**Search for a given band gap in crystals that contain aluminium**

The search covers 12 crystals that contain aluminium for a band gap of 1.4 eV, within 0.1 eV. Each candidate is run separately with PBEsol+D3(BJ) in GPAW. Before these calculations, the crystal structures had been relaxed with PBEsol. The mean atomic mass of each candidate is already known:

| candidate | mean atomic mass (u) |
|---|---|
| AlGaInN3 (Cc) | 42.26 |
| InAlSb2 (P3m1) | 96.33 |
| AlGa2As3 (Imm2) | 65.20 |
| Al3P2N (Cmc2_1) | 26.15 |
| InAlN2 (P3m1) | 42.45 |
| Al2GaN3 (Immm) | 27.62 |
| AlGaInSbAs2 (C2) | 80.52 |
| AlGaAsP (R3m) | 50.65 |
| AlGa2In2As5 (C2) | 77.07 |
| Al3Ga2In3P3N5 (Cm) | 45.49 |
| GaAlP2 (R3m) | 39.66 |
| Al3SbAs3P (Pm) | 57.31 |

For crystals that contain aluminium, earlier results suggest that the band gap is mostly smaller where the mean atomic mass is higher, so the choice follows the mean atomic mass.

1. Starting with Al3SbAs3P, the calculated band gap is 0.0 eV.
2. Since the result falls short of the target, the next candidate is chosen with a lower mean atomic mass. This is Al3P2N, with a mean atomic mass of 26.15 u, and its calculation yields 1.8 eV.
3. A straight line through the last two results puts the target at a mean atomic mass of about 33.07 u. Of those left, Al2GaN3 comes nearest (27.62 u) and gives 2.7 eV.
4. Al2GaN3 breaks the rule of thumb and moves away from the target. Since mean atomic mass is not all that counts, the search goes on. To come down, the next choice is AlGaAsP, whose mean atomic mass of 50.65 u is higher. It gives 1.2 eV.
5. The linear estimate from the last two results is a mean atomic mass of about 47.58 u. The closest remaining candidate is Al3Ga2In3P3N5, at 45.49 u: 0.0 eV.
6. Against the rule of thumb, Al3Ga2In3P3N5 lands further from the target. The mean atomic mass alone does not decide the result, and the search continues. To go up, the next choice is GaAlP2, whose mean atomic mass of 39.66 u is lower. It gives 1.4 eV.

With this result the search has found its crystal, after six runs.